# Search over share of Sb replaced by P for the heat capacity at 300 K of AlSb (zinc blende)

The aim is the share of Sb replaced by P at which AlSb (zinc blende) has a heat capacity at 300 K of 22.8 J/(K·mol of atoms), within 0.1 J/(K·mol of atoms). Runs with PET-OMAD-S in UPET are used to find it. Runs are available only at 0, 25, 50, 75 and 100 %.

At 50 %, the first result is 21.9 J/(K·mol of atoms).

Too low, but the direction is not yet known, so the next run is at 0 %. It gives 22.8 J/(K·mol of atoms).

The target of 22.8 J/(K·mol of atoms) is met within the tolerance, and the search is complete.